We look for a crystal among 9 crystals that contain tantalum with a formation energy of -0.81 eV/atom, to within 0.08 eV/atom. Each candidate is calculated separately, using PBE in VASP 6.6.1.

We start from the mean nearest-neighbour distance of the candidates, taken from earlier calculations and collected in the table below.

```
candidate  structure  mean nearest-neighbour distance (Å)
Mg2ScTaS6      Fm-3m                                 2.61
TaNbVMoO8       Cmm2                                 2.01
TaOsBi2O8        I-4                                 1.97
TaMo3           Cmmm                                 2.73
TaAl         WC type                                 2.87
TaNb2CN2        P3m1                                 2.23
TiTaC2          P2/m                                 2.18
ScTaN2F2       P-4m2                                 2.03
Ta2S5           Pmm2                                 2.35
```

To choose the next candidate, the workflow relies on earlier results for crystals that contain tantalum: in these, a larger mean nearest-neighbour distance mostly comes with a higher formation energy.

First up is TaMo3, with a result of -0.07 eV/atom.

Too high, so we choose a smaller mean nearest-neighbour distance. The next candidate is Ta2S5 (2.35 Å), which gives -0.60 eV/atom.

A straight line through the last two results puts the target at a mean nearest-neighbour distance of about 2.20 Å. Of the candidates left, TiTaC2 comes nearest (2.18 Å), and it gives -0.83 eV/atom.

That settles it after three runs: this crystal is the one we were looking for.